At what thickness of a film with (110) faces does the mean nearest-neighbour distance of MgO (zinc blende) come to 1.9700 Å, give or take 0.0020 Å? This search answers the question with MACE-MPA-0 calculations run in MACE. Runs are available at 6.5, 11.4, 16.3 and 21.2 Å and at no other settings.

We begin at 11.4 Å and obtain 1.9547 Å. The value lies below the target. One point does not show the direction of change, so we try 6.5 Å next and get 1.9280 Å.

Because the last step moved the result away from the target, we go the other way, to 16.3 Å. The result is 1.9640 Å. The last step did not go far enough, although its direction was right. A run further along, at 21.2 Å, yields 1.9694 Å. The result is close enough to the target of 1.9700 Å, and no further runs are needed.